The aim was to find which of 11 crystals that contain silicon had a volume per atom of 19.5 Å³, within 0.4 Å³. The volume per atom was calculated for one candidate at a time with r2SCAN in the unnamed code.

The table below gives the known mean atomic mass of every candidate.

```
candidate	mean atomic mass (u)
NbSiC2 (R3m)	36.25
BaPtSi3 (I4mm)	83.33
TiTaSi4 (F222)	56.86
Si3Ge (R3m)	39.22
ZrNi2Si2 (I4/mmm)	52.96
SiGe (P-6m2)	50.36
Li6SiSn2F18 (P3)	24.04
SiGe2Sn3 (P3m1)	88.25
VSiC2 (R3m)	25.76
Si3GeC4 (Cm)	25.62
SiGe2C3 (P3m1)	34.90
```

For crystals that contain silicon, earlier results indicated that the volume per atom was mostly larger when the mean atomic mass was higher. Candidates were picked on that basis.

For Li6SiSn2F18, the first candidate, the result was 10.8 Å³. Since the value fell short of the target, TiTaSi4 was chosen for its higher mean atomic mass of 56.86 u. Its result was 14.2 Å³. Too low. A higher mean atomic mass was sought, and BaPtSi3, at 83.33 u, gave 19.7 Å³. With this result inside the tolerance, the crystal was identified and no further candidates were examined. The search used three runs.